## Mean nearest-neighbour distance of BiSb3Te4Se2 (Pm) as a function of share of Sb replaced by Sc

Target: a mean nearest-neighbour distance of 2.814 Å for BiSb3Te4Se2 (Pm), within 0.007 Å. Variable: share of Sb replaced by Sc. Method: PBE in CP2K. Only the following settings are available: 0, 33.3, 66.7 and 100 %.

The search begins at 100 %, with a result of 2.800 Å. A value that is too low at an end setting leaves one direction open. The search takes that direction. 66.7 % gives 2.834 Å. Neighbouring settings 66.7 % and 100 % bracket the target 2.814 Å. Both results miss the tolerance. So no available setting works. The nearest result belongs to 100 %: 2.800 Å. Interpolating linearly gives about 86 %.